### Tuning the lattice parameter c of Y (hcp) by pressure

Which pressure gives Y (hcp) a lattice parameter c of 5.57 Å within 0.02 Å? Calculations with r2SCAN in GPAW answer this. Runs are restricted to 0, 2, 4 and 8 GPa, with no intermediate settings possible.

The first run, at 0 GPa, gives 5.71 Å. The current value is too high. It is known that pressure usually shortens the lattice parameters. Accordingly, 4 GPa comes next and yields 5.54 Å.

Since the target falls between the values at 0 GPa and 4 GPa, 2 GPa is tried next and gives 5.62 Å. Between the neighbouring settings 2 GPa and 4 GPa, the result crosses 5.57 Å, but neither setting lands within the tolerance. The nearest result is 5.54 Å, at 4 GPa. Interpolating linearly between the two gives about 3.2 GPa for the target.